### Matching a target longitudinal speed of sound within a set of crystals of space group I-4m2

Target: a longitudinal speed of sound of 3.704 km/s, within 0.080 km/s, among 9 crystals of space group I-4m2. Each candidate is calculated in turn with PET-OMat-S in UPET.

The candidates, with their known mean atomic mass:

| candidate | mean atomic mass (u) |
|---|---|
| HfPtRuSi2 | 106 |
| Hf2TiSiO8 | 47 |
| ZrPtRuSi2 | 89 |
| AlGa2In2Sb5 | 100 |
| TiPtRuSi2 | 80 |
| SrLiGaP2 | 45 |
| Sc5Al2InN8 | 32 |
| CaMnCoP2 | 43 |
| Si2BiSbO8 | 43 |

Earlier results for crystals of space group I-4m2 show that those with a higher mean atomic mass mostly have a lower longitudinal speed of sound. This was used to guide the choice. A first calculation, for CaMnCoP2, gives 5.890 km/s. The result is too high, so a crystal with a higher mean atomic mass is taken next: AlGa2In2Sb5, with 100 u. It gives 3.729 km/s. This crystal matches the target, so the search is stopped. Total: two runs.